PBEsol calculations in CP2K 2026.2 are used to find the biaxial strain in its plane at which WS2 (single layer) has a film height of 3.185 Å, to within 0.004 Å. Only the settings -2, -1, 0, +1 and +2 % are open for runs.

First run at 0 %: 3.139 Å. The value is below the target, and the direction is not yet known. Second run at -1 % gives 3.162 Å. Drawing a straight line through the last two results gives about -2.0 %. -2 % is the nearest setting and yields 3.185 Å. That lies close enough to the target of 3.185 Å, and the search stops here after three runs.